For WTe2 (single layer), the biaxial strain in its plane is sought at which the mean nearest-neighbour distance amounts to 2.7131 Å, with a tolerance of 0.0020 Å. Calculations with Stillinger-Weber in LAMMPS serve to find it. The settings open to calculation are restricted to -1, -0.5, 0, +0.5 and +1 %.

A first calculation is made at 0 %, giving 2.7297 Å. The value obtained so far is too high. Since stretching a crystal usually moves its atoms apart, the next run is made at -0.5 %, which gives 2.7218 Å. A straight line drawn through the last two points meets the target at about -1.05 %. The next run is carried out at the nearest available setting, -1 %, with the result 2.7137 Å. This is within the tolerance, and the search ends.

The complete set of runs discussed above is given in the table that follows, arranged in the order of execution.

```
strain (%)  mean nearest-neighbour distance (Å)
0                                        2.7297
-0.5                                     2.7218
-1                                       2.7137
```